**Biaxial strain in the (0001) plane as a control on the density of AlGaBi2 (P3m1)**

This section traces a search for the biaxial strain in the (0001) plane at which the density of AlGaBi2 (P3m1) equals 6.422 g/cm³, within 0.010 g/cm³, based on PET-OMAD-S calculations performed in UPET 0.3.1. It should be kept in mind that the calculations were restricted to 0, +1, +2 and +3 %.

The search opens with a run at +1 %, which gives 6.612 g/cm³. The current value is too high, and the physics offers a clear guide here: stretching a crystal usually lowers its density. Following this, the search turns to +2 %, where the value is 6.519 g/cm³.

From a linear estimate based on the last two runs, the target should lie near +3.0 %. A run at the nearest available setting, +3 %, gives 6.426 g/cm³. This meets the target: at +3 %, the value is 6.426 g/cm³, close enough to 6.422 g/cm³. The search took three runs.